Among 11 films with (001) faces, one with an ionisation energy of 8.1 eV, within 0.1 eV, is sought. Calculations with PBE in VASP 6.6.1 are run one candidate at a time. For each candidate, earlier calculations provide the band gap. These values are given in the table.

```
candidate     crystal structure                    film  band gap (eV)
MgO(001)              rock salt                   8.5 Å           3.52
Na3PSe4(001)            P-42_1c                  11.2 Å           1.52
LiH(001)              rock salt                  10.1 Å           2.34
CsAlBr4(001)               Pnma                   5.1 Å           4.46
SrZrO3(001)                Pnma                   5.8 Å           3.33
LuScO3(001)                   –  12 Å, O at the surface           3.92
YN(001)               rock salt                  12.3 Å           0.23
TaAlO4(001)                C2/m                   6.2 Å           4.24
MgF2(001)                  Pa-3                   7.5 Å           5.35
ZrTiO4(001)                P2_1                   5.1 Å           2.62
Na4SnS4(001)            P-42_1c                  14.0 Å           2.03
```

We choose candidates using a trend in earlier results for films with (001) faces. In these, the ionisation energy is mostly higher when the band gap is larger.

The search begins with LiH(001). Its ionisation energy is 4.1 eV.

This is too low, so the next candidate has a larger band gap: MgF2(001), with 5.35 eV. It gives 8.1 eV.

The value fits the target within the tolerance. The search ends after two runs.